The aim is to establish, by PBE calculations in the unnamed code, the pressure at which the lattice parameter b of Sc2Ge3Te3Se3 (C2/m) equals 5.7336 Å to within 0.0030 Å. Calculations can only be run at the following settings: 0, 0.5, 1 and 1.5 GPa.

A first calculation at 0 GPa yields 5.7851 Å. It is known that pressure usually shortens the lattice parameters. As the present value is too high, the next run uses 1 GPa, which returns 5.7503 Å.

A straight line through the last two runs reaches the target at about 1.48 GPa. The nearest available setting is 1.5 GPa, which gives 5.7339 Å. That is close enough to the target, and the search stops at this point.

All calculations referred to above are set out below in the order performed.

```
pressure (GPa)   b (Å)
0               5.7851
1               5.7503
1.5             5.7339
```